Among 15 crystals that contain arsenic, we search for one with a mean nearest-neighbour distance of 1.996 Å, within 0.020 Å, calculating each candidate in turn with PBEsol in Quantum ESPRESSO 7.5. For each candidate, the table lists the mean atomic mass, which is known beforehand.

```
candidate,mean atomic mass (u)
V2AsC (P6_3/mmc),47
CsAsF6 (R-3m),40
ZnPbAsP (P3m1),95
Al3As2P (Imm2),44
In3As2P (P3m1),88
Ca2AuAs (Heusler),88
Ga2In2SbAs3 (Cm),89
Ga4InAs2N3 (R3m),59
Al4SbAs3 (Amm2),57
GaIn2As2P (P3m1),80
Cu3As (Pm-3n),66
Al3InAsN3 (Pm),39
AlInAsP3 (P3m1),52
Ga4AsPN2 (Pm),52
AlGa3As3P (Cm),61
```

The search draws on a trend in earlier results for crystals that contain arsenic. Those with a higher mean atomic mass mostly show a larger mean nearest-neighbour distance.

The search starts with In3As2P. Its mean nearest-neighbour distance is 2.589 Å. Since the value lies above the target, we choose V2AsC for its lower mean atomic mass, 47 u. Its result is 2.169 Å. To bring the value down, we try Al3InAsN3, with a mean atomic mass of 39 u, which is lower. It returns 1.984 Å. This is the crystal the search is after, found after three runs.